So we have 13 crystals of space group C222 that contain silicon to pick from. Target density: 7.70 g/cm³, tolerance 0.20 g/cm³. Calculations are SevenNet-l3i5 in SevenNet 0.13.0, one crystal at a time.

The table lists the mean atomic mass for each candidate. We have those numbers already.

```
candidate   mean atomic mass (u)
Ti3MoSi8                   38.69
ZrTa2Si6                   69.07
Hf2SiGeO8                  48.81
ZrHf2TaSi8                 71.15
ZrSi2O6                    27.04
HfSi3O8                    32.56
W2MoSi6                    70.24
Cr2MoSi6                   40.94
Ta2VSi6                    64.59
HfTa2Si6                   78.77
Si4Ge6SnPb                 72.84
ZrHfSi2O8                  37.82
HfSi2O6                    36.74
```

Earlier results for crystals of space group C222 that contain silicon show a pattern. Those with a higher mean atomic mass mostly have a higher density. We use that to pick the next candidate. We start with ZrHfSi2O8. Its density comes out at 5.37 g/cm³. Too low. So next we want a higher mean atomic mass. That's Ta2VSi6, at 64.59 u. It gives 7.59 g/cm³. That is within the tolerance of the target. So we have found it, after two runs.